Which of 11 crystals that contain titanium comes to a transverse speed of sound of 3.828 km/s, within 0.080 km/s, was determined through successive SevenNet-0 calculations in SevenNet, one candidate per run.

Earlier calculations give the volume per atom for each candidate, as shown below.

```json
[
  {"candidate": "HfTi3Mn4", "structure": "Fmmm", "volume per atom (Å³)": 14.12},
  {"candidate": "HfTi4N4", "structure": "I4/m", "volume per atom (Å³)": 11.07},
  {"candidate": "MgTiO3", "structure": "C2/m", "volume per atom (Å³)": 11.94},
  {"candidate": "BaSrTiRuO6", "structure": "P4/mmm", "volume per atom (Å³)": 12.82},
  {"candidate": "Gd2TiN3", "structure": "Immm", "volume per atom (Å³)": 13.31},
  {"candidate": "TiTa2N3", "structure": "Amm2", "volume per atom (Å³)": 10.67},
  {"candidate": "Mg2TiSiO6", "structure": "R-3", "volume per atom (Å³)": 9.83},
  {"candidate": "Ti2GaCuO6", "structure": "R3", "volume per atom (Å³)": 10.57},
  {"candidate": "TiAl3", "structure": "Cu3Au type", "volume per atom (Å³)": 15.75},
  {"candidate": "Hf2TiVO8", "structure": "Cm", "volume per atom (Å³)": 13.52},
  {"candidate": "TiCoNiSi6", "structure": "P3m1", "volume per atom (Å³)": 14.22}
]
```

In earlier results for crystals that contain titanium, the transverse speed of sound mostly falls as the volume per atom rises, and this relation guided which candidate came next.

Starting with Gd2TiN3, the calculation gives a transverse speed of sound of 3.112 km/s. The value being too low, the search turns to MgTiO3, which has a smaller volume per atom (11.94 Å³). Its calculated value is 3.842 km/s. Its result meets the target of 3.828 km/s within the tolerance, which identifies it as the crystal sought.